Which biaxial strain in the (001) plane brings Mn3Ga (Fm-3m) to the wanted strain normal to the plane

The question was at which biaxial strain in the (001) plane the strain normal to the plane of Mn3Ga (Fm-3m) reaches 0.663 %, within 0.100 %. I answered it with SevenNet-l3i5 calculations in SevenNet. Runs are possible at -1, -0.5, +0.5 and +1 % and at no setting in between.

The first run, at +1 %, gave -0.993 %.

With the current value too low, and given that a crystal that is stretched in a plane usually gets thinner across it, the sensible next step was -0.5 %. It produced 0.617 %.

With that, the target of 0.663 % is met within the tolerance, and the search is done.